Using VASP with r2SCAN, we determine the pressure at which the lattice parameter c of Sr2ZrTiO6 (Pmm2) comes to 4.087 Å, allowing a tolerance of 0.004 Å. Runs are limited to 0, 2, 4, 6 and 8 GPa, and no intermediate settings are available.

We begin at 6 GPa, which gives 4.043 Å.

Physically, pressure usually shortens the lattice parameters. As the value so far is too low, the next run was made with 2 GPa, which yields 4.087 Å. This agrees with the target of 4.087 Å within the tolerance, and the search ends after two runs.